Using SevenNet-0 in SevenNet 0.13.0, I searched for the strain along [0001] under uniaxial stress at which La2LuY3O9 (P3m1) has a volume per atom of 14.58 Å³, with a tolerance of 0.01 Å³. For this part of the report, the only settings that could be modelled were -3.6, -2.4, -1.2 and 0 %.

A first run was made at -1.2 %, and the result is 14.50 Å³. It is known that stretching a crystal usually gives it more volume. As the result up to this point was too low, this pointed towards 0 %, which gave 14.58 Å³. This lies close enough to the target of 14.58 Å³, and the search was therefore stopped after two runs.